**Matching a target formation energy within crystals that contain tungsten**

Calculations with PBEsol in CP2K are used, one candidate at a time, to find which of 9 crystals that contain tungsten reaches a formation energy of −0.965 eV/atom, allowing 0.060 eV/atom.

What is known beforehand is the mean atomic mass of each candidate, as given below.

| candidate | mean atomic mass (u) |
|---|---|
| W2MoTeO12 (Pmmm) | 49.0 |
| Li6WSiS8 (P-42m) | 31.9 |
| VW2Si3Ge3 (I4mm) | 80.1 |
| Ru3WO8 (Cmmm) | 51.3 |
| AlWN2 (P3m1) | 59.7 |
| WMoN (I4_1md) | 97.9 |
| CoWGe (P3_112) | 105.1 |
| WMo (Cmmm) | 139.9 |
| AlRh2W (P4/mmm) | 104.2 |

Within crystals that contain tungsten, previous results suggest that a higher mean atomic mass usually comes with a higher formation energy, so the mean atomic mass serves as a guide.

Starting with VW2Si3Ge3, the calculation gives −0.215 eV/atom.

As the result is too high, the search moves to a lower mean atomic mass and takes Li6WSiS8 (31.9 u), which comes out at −0.958 eV/atom.

This meets the target of −0.965 eV/atom within the tolerance, so this crystal is the match, after two runs.